The question is which of 8 crystals that contain palladium has a volume per atom of 19.78 Å³, to within 0.30 Å³. Candidates are calculated one after the other with PBEsol in SIESTA 5.4.2.

The candidates and their known mean atomic masses are listed below.

```
candidate           mean atomic mass (u)
Ni7PdSi8 (Cm)                       46.4
PdGe (P6_3/mmc)                     89.5
Au3Pd (Cu3Au type)                 174.3
CoNi2PdSi8 (Cm)                     42.3
Cu7Ag2Pd3 (P-4m2)                   81.7
LiPd2Sn (Heusler)                   84.6
NiPdSi2 (Pmn2_1)                    55.3
Au3Pd4Sn2 (P-3m1)                  139.3
```

For crystals that contain palladium, those with a higher mean atomic mass have mostly shown a larger volume per atom in earlier results. The choice of the next candidate follows this pattern.

1. For the first candidate, CoNi2PdSi8, the volume per atom is 13.59 Å³.
2. This result is too low. A crystal with a higher mean atomic mass is taken next. This is Au3Pd4Sn2, with a mean atomic mass of 139.3 u, and it gives 19.75 Å³.

This crystal meets the target of 19.78 Å³ within the tolerance. Two runs were needed in total.